Of 11 single layers, we looked for one with a minimum direct gap of 0.696 eV to within 0.060 eV, calculating the minimum direct gap with MS2 in GPAW for one candidate at a time. From earlier calculations, the candidates had the following values of mean nearest-neighbour distance:

| candidate | mean nearest-neighbour distance (Å) |
|---|---|
| WMoTe4 | 2.700 |
| MoTe2 | 2.700 |
| SnO | 2.217 |
| GaInTe2 | 2.673 |
| GaSe | 2.456 |
| GaGeTe | 2.512 |
| HfS2 | 2.541 |
| GaIn3Te4 | 2.714 |
| GaSbSe3 | 2.664 |
| ScSbTeSe2 | 2.805 |
| GaIn3Se4 | 2.571 |

Among single layers, earlier results had shown that the minimum direct gap was mostly smaller where the mean nearest-neighbour distance was larger. We used this to pick candidates.

The first candidate was SnO, with a minimum direct gap of 3.404 eV.

The result was above the target, so ScSbTeSe2 came next, at a larger mean nearest-neighbour distance of 2.805 Å. It gave 0.666 eV.

With this result the crystal was identified, and the search was complete.